Runs with GLLB-SC in GPAW 26.7.0 are used to find the biaxial strain in the (001) plane that brings the band gap of SiGeO4 (Cmmm) to 5.49 eV, within 0.02 eV. These calculations use structures previously relaxed with PBEsol. Calculations are available only at -2.25, -1.5, -0.75 and 0 %.

The first result, at 0 %, is 5.37 eV.

Too low at the end of the range: the first run leaves only one side to search. Running -1.5 % next gives 5.62 eV.

A straight line through the last two runs reaches the target at about -0.72 %. The nearest available setting, -0.75 %, gives 5.49 eV.

The result is within the tolerance, and no further run is needed.